The aim is to find which of 8 crystals that contain nickel has a Young's modulus of 162.7 GPa, to within 2.0 GPa. The Young's modulus is calculated with EAM in LAMMPS 22 Jul 2025, one candidate at a time.

Values of the volume per atom for all candidates, obtained in earlier calculations, are collected in the table below.

```
candidate    structure  volume per atom (Å³)
Fe3Ni2Pt          P3m1                 11.48
Fe2CoNi           P4mm                 11.37
Co2NiCu           P2/m                 11.23
FeCo2Ni3          P4mm                 11.09
Zr3Al3NiCu2      P-62m                 16.46
Fe6Ni5Pt        P4/mmm                 11.55
Fe2Ni3Pd2Pt       Pmm2                 12.50
Fe2Ni8PdPt          Pm                 11.53
```

The choice is guided by earlier results for crystals that contain nickel: within that group, those with a larger volume per atom mostly show a lower Young's modulus.

For Co2NiCu, the first candidate, the Young's modulus comes out at 181.5 GPa. This is too high, so the next candidate has a larger volume per atom: Fe6Ni5Pt, with 11.55 Å³. It gives 122.3 GPa. Too low, so the search moves to a smaller volume per atom. Fe2CoNi, at 11.37 Å³, yields 124.6 GPa. Summary of the unsuccessful search: according to the rule used and the results to date, the required volume per atom lies between 11.23 Å³ and 11.37 Å³. No candidate left untried falls in that range. Closest value: 181.5 GPa, obtained for Co2NiCu.